The aim is to find the biaxial strain in the (111) plane at which RbZnF3 (cubic perovskite) has a band gap of 6.82 eV, to within 0.01 eV. Calculations use G0W0@PBE in ABINIT 10.8.3. Before these calculations, all structures were relaxed with a different method, PBE. Calculations can be done at 0, +0.5, +1 and +1.5 % only, which sets the resolution of the answer.

Starting from +0.5 %, the calculation returns 6.79 eV. This is too low, and one run does not show which way to go. A second run at 0 % gives 6.82 eV. This is within the tolerance, so the search stops here.